Selection by formation energy among crystals that contain barium

Among 13 crystals that contain barium, one with a formation energy of -0.46 eV/atom, within 0.10 eV/atom, is sought. The formation energy is calculated for one candidate at a time at the PBE level with VASP.

For each candidate, the volume per atom obtained in earlier calculations is summarised in the table below.

| candidate | structure | volume per atom (Å³) |
|---|---|---|
| BaZnAsF | P4/nmm | 21.91 |
| BaTiSe3 | Amm2 | 26.79 |
| Ba2NiWO6 | Fm-3m | 13.45 |
| BaLaTiAlO6 | F-43m | 12.05 |
| BaCaZnN2 | Cmcm | 19.87 |
| Ba2SrO3 | P-3m1 | 20.58 |
| BaNi2GeSn | I4mm | 22.37 |
| Ba3MgP2O | P4/mmm | 32.65 |
| BaHg2TeC | P3m1 | 27.57 |
| BaSrCuTeO2 | P4/mmm | 21.60 |
| Ba3Ru2O7 | I4/mmm | 14.83 |
| BaMoO4 | I4_1/a | 17.46 |
| BaSrHfTiO6 | P4_2/mmc | 13.60 |

Among crystals that contain barium, a higher formation energy has mostly been found together with a larger volume per atom in earlier work. The selection is guided accordingly.

BaLaTiAlO6 is calculated first and gives -3.17 eV/atom.

The result lies below the target, and the next candidate is therefore BaHg2TeC, whose volume per atom is larger at 27.57 Å³. A value of 0.20 eV/atom is obtained.

A linear estimate from the last two results puts the target near a volume per atom of 24.53 Å³. The nearest remaining candidate, BaNi2GeSn, with 22.37 Å³, yields -0.41 eV/atom.

This result is within the tolerance, so this crystal was identified as the one sought.